**Setting the density of LiPt2Sn (P6_3/mmc) by means of biaxial strain in the (0001) plane**

At which biaxial strain in the (0001) plane does the density of LiPt2Sn (P6_3/mmc) come to 11.667 g/cm³, within 0.020 g/cm³? The search answers this with MACE-MPA-0 calculations in MACE. Calculations are available only at -0.75, 0, +0.75 and +1.5 %.

The search starts at +1.5 %. The result is 11.618 g/cm³.

A result that is too low calls for a change of setting. The change is chosen because stretching a crystal usually lowers its density. +0.75 % is taken next. It yields 11.704 g/cm³.

The search ends without a match. The results for the adjacent settings +0.75 % and +1.5 % bracket the target of 11.667 g/cm³. Both miss the tolerance. The nearer result is 11.704 g/cm³, from +0.75 %. A straight line between them crosses the target at about +1.07 %.